Which of 12 tellurium-doped crystals has a change in volume per atom of 1.837 %, within 0.100 %? To find out, we calculate the change in volume per atom with PBE in Quantum ESPRESSO for one candidate after another. For each candidate, the distance to the site's neighbours from earlier calculations is as follows.

```
candidate  crystal structure                      defect  mean distance to neighbours (Å)
Cd4Se3S                P-43m  Te-doped, cell of 32 atoms                           2.8356
InSb             zinc blende  Te-doped, cell of 32 atoms                           2.9928
AlP                 wurtzite  Te-doped, cell of 36 atoms                           2.6806
Cd6Se5S                   Cm  Te-doped, cell of 36 atoms                           2.8245
AlAs             zinc blende  Te-doped, cell of 32 atoms                           2.7405
Al2PN                    R3m  Te-doped, cell of 28 atoms                           2.5510
Y2Pt2BiSb                R3m  Te-doped, cell of 24 atoms                           2.9397
Mo3PC2                   R32  Te-doped, cell of 24 atoms                           2.5708
GaP              zinc blende  Te-doped, cell of 32 atoms                           2.6921
BaClF                 P4/nmm  Te-doped, cell of 24 atoms                           3.4399
Al2GaBP4                  Pm  Te-doped, cell of 32 atoms                           2.3153
BaIF                  P4/nmm  Te-doped, cell of 24 atoms                           4.0462
```

The choice is guided by what earlier results show for tellurium-doped crystals: where the distance to the site's neighbours is larger, the change in volume per atom is mostly smaller.

Starting with Te-doped Y2Pt2BiSb, we obtain 0.845 %.

Too low. Moving to a smaller distance to the site's neighbours, the search takes Te-doped AlP, at 2.6806 Å, which returns 1.815 %.

This is the crystal we were looking for, and the search ends here.